### A wanted density among crystals of space group Immm that contain oxygen: search notes

I look among 9 crystals of space group Immm that contain oxygen for one with a density of 5.8 g/cm³, to within 0.1 g/cm³. Each candidate is calculated in turn with PBEsol in VASP.

I already have the mean atomic mass for each of them:

| candidate | mean atomic mass (u) |
|---|---|
| K2PbO2 | 63.5 |
| Ba2CuO3 | 64.4 |
| Mg2VO3 | 24.6 |
| Ti2TaRuO8 | 42.1 |
| TiSi3O8 | 21.7 |
| Sr2CuO3 | 47.8 |
| Hf2NbWO8 | 63.5 |
| ZrTiGe2O8 | 34.4 |
| Ca2CuO3 | 31.9 |

My choice follows earlier results for crystals of space group Immm that contain oxygen, in which a higher mean atomic mass mostly came with a higher density. For Mg2VO3, the first candidate, the density is 4.4 g/cm³. Too low. I switch to a higher mean atomic mass, choosing Ti2TaRuO8 at 42.1 u: 6.5 g/cm³. Linear estimate: a mean atomic mass of about 36.3 u. Among the remaining crystals ZrTiGe2O8 comes closest at 34.4 u. It gives 5.4 g/cm³. Stopping the search. The rule I followed, together with the results so far, points to a mean atomic mass between 34.4 u and 42.1 u for the crystal I am after. I have no untried candidate in that window. Of everything I computed, ZrTiGe2O8 came closest, at 5.4 g/cm³.